Search among crystals that contain magnesium for a given formation energy

The task is to find, among 13 crystals that contain magnesium, one with a formation energy of -1.05 eV/atom to within 0.09 eV/atom. Candidates are calculated one by one with PBEsol in VASP.

The mean nearest-neighbour distance of each candidate is known from earlier calculations and is listed below.

| candidate | structure | mean nearest-neighbour distance (Å) |
|---|---|---|
| Mg2ZnCdS4 | Cm | 2.393 |
| MgZn2Cd3O6 | C2 | 2.035 |
| MgMnSb2 | P4/nmm | 2.839 |
| Mg4SiGe2SnO12 | P1 | 1.810 |
| Mg4ZnSb | R-3m | 2.739 |
| MgFe2O4 | I4_1/amd | 1.982 |
| MgAuP | P4/nmm | 2.594 |
| MgZn2Se3 | Immm | 2.634 |
| Mg4TiSiO8 | P3m1 | 1.821 |
| MgAlMo4 | C2/m | 2.661 |
| MgGeSe3 | R-3 | 2.566 |
| Li3Mg2AgC4O12 | P1 | 1.498 |
| Mg6TeSe3S2 | C2 | 2.509 |

Within crystals that contain magnesium, earlier work shows that a higher formation energy is mostly found together with a larger mean nearest-neighbour distance, and candidates are chosen accordingly. Starting with MgFe2O4, one obtains -1.66 eV/atom. The result falls short of the target. The next candidate is therefore Mg2ZnCdS4, whose mean nearest-neighbour distance is larger at 2.393 Å, and it yields -1.06 eV/atom. The result falls within the tolerance of the target, so this is the crystal being sought.